This section determines the pressure at which the volume per atom of SrAl2SnO6 (I-42m) reaches 10.22 Å³, within 0.02 Å³. The question is answered by calculations with PBEsol in VASP. Only the settings 0, 2, 4 and 6 GPa are accessible to calculation.

An initial calculation at 0 GPa yields 10.32 Å³. It is known that pressure lowers the volume per atom. As the value at this stage is too high, the search proceeds to 2 GPa, which gives 10.21 Å³. This agrees with the target within the tolerance, so no further calculation is required.